Task: find the pressure at which HfO2 (fluorite) has a minimum direct gap of 5.412 eV, within 0.005 eV. The runs use G0W0@PBEsol in VASP. Before these calculations, the structures were relaxed with r2SCAN. The available settings are 0, 3, 6 and 9 GPa, and no others.

The first run is at 3 GPa. It gives 5.381 eV. Too low, and one run gives no direction. A second run follows at 0 GPa. It gives 5.346 eV. From the last two runs, a straight line puts the target at about 5.7 GPa. The nearest setting is 6 GPa. There we get 5.410 eV. This is within the tolerance. The search ends.